The question is which biaxial strain in the (100) plane gives TaNbAsP (Imm2) a volume per atom of 16.161 Å³, within 0.010 Å³. Runs at several settings with LDA in VASP 6.6.1 answer it. For reference, the available settings are -0.5, 0, +0.5 and +1 %, and no others.

Starting at 0 %, the calculation gives 16.071 Å³.

So far the result is too low, and stretching a crystal usually gives it more volume. The search therefore continues with +1 %, and the value becomes 16.255 Å³.

From the last two runs, a linear estimate gives roughly +0.49 %. The next run is at +0.5 %, the nearest available setting, with a result of 16.162 Å³.

The result meets the target within the tolerance, which ends the search after three runs.